Calculations with r2SCAN in VASP are performed on one candidate at a time to find which of 10 antimony-doped crystals that contain carbon has a substitution energy of 14.818 eV, within 0.200 eV. For each candidate, the change in volume per atom obtained in earlier calculations is given in the table below.

\begin{tabular}{lrrr}
\hline
candidate & crystal structure & defect & change in volume (\%) \\
\hline
Si5Ge2SnC4 & R3 & Sb-doped, cell of 24 atoms & 3.588 \\
SiC & P6\_3mc & Sb-doped, cell of 32 atoms & 3.072 \\
SnC & R-3m & Sb-doped, cell of 28 atoms & 0.225 \\
C & diamond & Sb-doped, cell of 32 atoms & 10.235 \\
VRuCN & P3m1 & Sb-doped, cell of 32 atoms & 3.309 \\
TiSi4C5 & R3m & Sb-doped, cell of 40 atoms & 2.379 \\
Ti4AlGeC2 & P-6m2 & Sb-doped, cell of 32 atoms & 1.420 \\
Si4GeC3 & Amm2 & Sb-doped, cell of 32 atoms & 1.259 \\
Si2GeC & P3m1 & Sb-doped, cell of 36 atoms & 1.920 \\
SiGe2C3 & Cm & Sb-doped, cell of 36 atoms & 1.878 \\
\hline
\end{tabular}

Earlier results indicate that, within antimony-doped crystals that contain carbon, the substitution energy mostly rises with the change in volume per atom: those with a larger change in volume per atom have a higher substitution energy. The search was directed on this basis.

A value of 2.337 eV is found for the first candidate, Sb-doped SiGe2C3.

The result lies below the target. Accordingly, Sb-doped Si5Ge2SnC4, whose change in volume per atom of 3.588 % is larger, is calculated next and gives 1.901 eV.

Contrary to expectation, the calculation of Sb-doped Si5Ge2SnC4 moves the result away from the target. The change in volume per atom is thus not all that counts, and the search is continued. To raise the result, a crystal with a larger change in volume per atom is selected: Sb-doped C (10.235 %). Its calculation yields 14.914 eV.

The target of 14.818 eV is reached within the tolerance, and the search was completed after three runs with this crystal.